There are 9 crystals that contain strontium to choose from. We want an effective electron mass of 0.60 mₑ, with a tolerance of 0.01 mₑ. FLEUR MaX-R8.1 computes one candidate at a time with PW91. Before these calculations, the structures had been relaxed with PBEsol.

From earlier calculations we have the following minimum direct gaps.

```
candidate  structure  minimum direct gap (eV)
SrPbO2          Pma2                    1.252
Sr2TiPbO6       I4/m                    1.764
SrS        rock salt                    2.892
Sr2ZrSnO6       I4/m                    4.222
BaSrHf2O6     P4/mmm                    3.892
Sr2GaSbO6      Fm-3m                    1.131
BaSrF4          R-3m                    6.979
SrPbF4          R-3m                    5.037
SrHCl       P6_3/mmc                    3.652
```

The choice rests on earlier results for crystals that contain strontium. There, a larger minimum direct gap mostly comes with a larger effective electron mass. The search begins with Sr2ZrSnO6. It gives 0.52 mₑ. The result lies below the target. So we move to a larger minimum direct gap. SrPbF4, with 5.037 eV, gives 0.61 mₑ. This crystal meets the target of 0.60 mₑ. The search stops here.